Which of 16 crystals of space group P-43m has a bulk modulus of 126 GPa, within 5 GPa? The bulk modulus is determined for one candidate at a time with UPET 0.3.1 using PET-MAD-S 1.6.

Previous calculations have established the volume per atom for each candidate, and the table that follows gathers these results.

| candidate | volume per atom (Å³) |
|---|---|
| Mg3ZnO4 | 11.8 |
| Si7C | 17.2 |
| Hf3TaC4 | 15.4 |
| LiGaF4 | 12.3 |
| Rb4SnS4 | 34.1 |
| K4SnS4 | 30.4 |
| InB3As4 | 17.1 |
| Ga4SbP3 | 22.2 |
| In4As3P | 27.7 |
| CuAg3I4 | 33.2 |
| SiGe7 | 22.5 |
| Na5Ag3Se4 | 23.7 |
| Mg4HfN4 | 12.9 |
| Cs4SnS4 | 38.4 |
| GaIn3N4 | 14.4 |
| CdHg3Te4 | 35.5 |

Earlier results for crystals of space group P-43m point to a common trend: where the volume per atom is larger, the bulk modulus is mostly lower. This relation guided the choice of candidates.

Calculated first, SiGe7 has a bulk modulus of 65 GPa. Too low a result leads next to Mg3ZnO4, whose volume per atom of 11.8 Å³ is smaller, and the calculation gives 129 GPa. This crystal is therefore the one that was sought, and the search ended there.